This section asks which of 14 single layers reaches an effective electron mass of 0.86 mₑ, to within 0.03 mₑ. Candidates are calculated one by one with r2SCAN+D3(BJ) in the unnamed plane-wave code.

For each candidate, the minimum direct gap is available from earlier calculations. The table that follows gives these values.

| candidate | minimum direct gap (eV) |
|---|---|
| In2SeS | 2.21 |
| ZnGa2S4 | 1.88 |
| GeSnS4 | 1.92 |
| Ga2TeSe | 1.74 |
| LuBiS2O | 0.99 |
| Hg3AsSe3SI | 2.16 |
| GaS | 3.27 |
| AsSe2 | 2.21 |
| Bi2Sb2Te5Se | 1.23 |
| CaCl2O4 | 3.54 |
| WMoSe3S | 1.62 |
| Sb6Te4Se4S | 1.10 |
| CdMoTeO6 | 3.71 |
| Ga2SeS | 2.70 |

For single layers, earlier results link minimum direct gap and effective electron mass. Those with a larger minimum direct gap mostly have a larger effective electron mass. This relation guides the choice.

The first candidate, AsSe2, gives 0.81 mₑ. A result that is too low calls for a larger minimum direct gap. The candidate Ga2SeS has 2.70 eV. It yields 0.33 mₑ. The result for Ga2SeS moved away from the target, against the rule of thumb. The minimum direct gap is therefore not all that counts. Since the result is too low, CdMoTeO6 is chosen next for its larger minimum direct gap of 3.71 eV. It yields 1.06 mₑ. Line through the last two results: minimum direct gap ≈ 3.43 eV. Nearest candidate left is CaCl2O4 at 3.54 eV. It gives 0.87 mₑ. This crystal is therefore the one that was sought.